This entry searches 8 crystals of space group Pmm2 for a volume per atom of 15.5 Å³, allowing a deviation of 0.3 Å³. Each candidate is calculated separately with PBEsol in GPAW. The following table gives the mean atomic mass of every candidate, which is available beforehand:

```
candidate	mean atomic mass (u)
Hf2TiCrN4	64
Zn3CdCu4Ag4	83
Zr2HfTiSi4	65
Ni3Ir	92
Si3GeC4	26
CoNiSi2	43
ZnCdSeS	72
ZrHf2SiO8	50
```

The choice follows a trend seen in earlier results for crystals of space group Pmm2, in which a higher mean atomic mass mostly goes with a larger volume per atom. The search begins with Hf2TiCrN4. Its volume per atom is calculated to be 10.3 Å³. Being too low, this result points to a crystal with a higher mean atomic mass. The choice falls on Zn3CdCu4Ag4 (83 u), which yields 15.5 Å³. Its value lies within the tolerance, and this crystal is accordingly the one that was sought. The search required two runs.